The question is this. At which pressure does the lattice parameter a of ZrTi3Si4 (Pm) reach 5.048 Å, within 0.004 Å? Calculations with r2SCAN in VASP will answer it. Only the settings 0, 2, 4 and 8 GPa can be computed. Values between them are not available.

A first calculation at 0 GPa yields 5.085 Å.
So far the result is too high. It is known that pressure usually shortens the lattice parameters. The search therefore moves to 4 GPa. The value there is 5.047 Å.
This lies within the tolerance of the target, so the search ends.